Among 9 crystals of space group R3c that contain oxygen, we look for one whose lattice parameter a comes to 5.20 Å, with a tolerance of 0.02 Å. We compute the lattice parameter a candidate by candidate, using PET-OMat-S+D3(BJ) in UPET 0.3.1.

For every candidate, the mean atomic mass is already known. The table shows these values.

| candidate | mean atomic mass (u) |
|---|---|
| TiVO3 | 29.36 |
| GaInO3 | 46.51 |
| NaNbO3 | 32.78 |
| ScGaO3 | 32.54 |
| AlGaO3 | 28.94 |
| ZnGeO3 | 37.20 |
| LiTaO3 | 47.18 |
| LiNbO3 | 29.57 |
| BiFeO3 | 62.56 |

Earlier results for crystals of space group R3c that contain oxygen show that those with a higher mean atomic mass mostly have a larger lattice parameter a. I use this to guide the choice. Our first calculation treats TiVO3 and gives a lattice parameter a of 5.13 Å. To raise the result, we look for a crystal with a higher mean atomic mass. NaNbO3, at 32.78 u, gives 5.53 Å. A linear estimate from the last two results points to a mean atomic mass of about 29.96 u. LiNbO3 comes closest among those left, with 29.57 u, and gives 5.15 Å. Because the result is too low, we move to a higher mean atomic mass and choose ScGaO3 (32.54 u). Its result is 5.20 Å. The result falls within the tolerance, so this is the crystal the search is after.